This search determines which of 12 crystals that contain selenium reaches a band gap of 1.18 eV within 0.06 eV. The band gap is obtained with PW91 in Quantum ESPRESSO, for one candidate per run. Atomic positions and cell parameters were taken from a preceding PBE relaxation. Each candidate is listed with its mean atomic mass, which does not need to be calculated.

```
candidate	structure	mean atomic mass (u)
NbAu3Se2S2	Cmm2	113.23
CdPb4Se5	I-4m2	133.61
Mg5TeSe2S2	I-4m2	47.12
AlCuSeS	Cc	50.39
ZnSnSeS	P3m1	73.78
Te5Se	C2	119.50
Zn5Cd5Se8S2	Cm	79.24
Mg2Zn3SnSe3S3	P31m	58.05
Cd5TeSe2S2	I-4m2	91.17
Cd5Hg5Se8S2	Cm	113.04
ZnPbTeSe	P3m1	119.79
Mg4CdSe5	I-4m2	60.45
```

Earlier results for crystals that contain selenium show that those with a higher mean atomic mass mostly have a smaller band gap. This guides the choice of candidates. The first candidate is Mg4CdSe5. Its band gap is 1.91 eV. To lower the result, Cd5TeSe2S2 is chosen, whose mean atomic mass is higher (91.17 u). Its value is 0.36 eV. Linear estimate: target at mean atomic mass ≈ 74.92 u. Nearest remaining candidate: ZnSnSeS, mean atomic mass 73.78 u. Result: 1.16 eV. This crystal meets the criterion, which concludes the search.